This section determines the pressure that brings the lattice parameter c of CrSb (NiAs type) to 5.521 Å within 0.006 Å. The calculations use LDA in VASP. The calculations cover only the settings 0, 2.5, 5, 7.5 and 10 GPa.

We begin at 2.5 GPa and obtain 5.580 Å. The value so far is too high. Since pressure usually shortens the lattice parameters, the next run moves to 5 GPa, which gives 5.547 Å. A linear estimate from the last two runs places the target near 7.0 GPa. We run at 7.5 GPa, the closest available setting, and obtain 5.519 Å. With this value inside the tolerance, the search stops. It takes three runs in all.